### Finding the shear strain between [001] and [110] that gives CsPbBr3 (cubic perovskite) a target minimum direct gap

At what shear strain between [001] and [110] does CsPbBr3 (cubic perovskite) reach a minimum direct gap of 1.376 eV, to within 0.005 eV? To find out, we run PBEsol calculations in Quantum ESPRESSO at several settings. You can choose from 0, +1.8, +3.6 and +5.4 %. Other settings cannot be run.

The first run, at 0 %, gives 1.447 eV. With the first run at the end of the range already too high, every remaining candidate lies on one side. The workflow picks +1.8 % and obtains 1.418 eV. Going by a straight line through the two latest results, the target should be at roughly +4.4 %. So we take +3.6 %, the nearest available, and obtain 1.391 eV. The last two results, joined by a straight line, point to about +4.6 %. Running at the nearest available setting, +5.4 %, gives 1.364 eV. The search ends without a match. The target 1.376 eV lies between the results for +3.6 % and +5.4 %, which are neighbouring settings, but neither result is within the tolerance. The closest is +5.4 %, with 1.364 eV. A straight line between the two results reaches the target at about +4.6 %.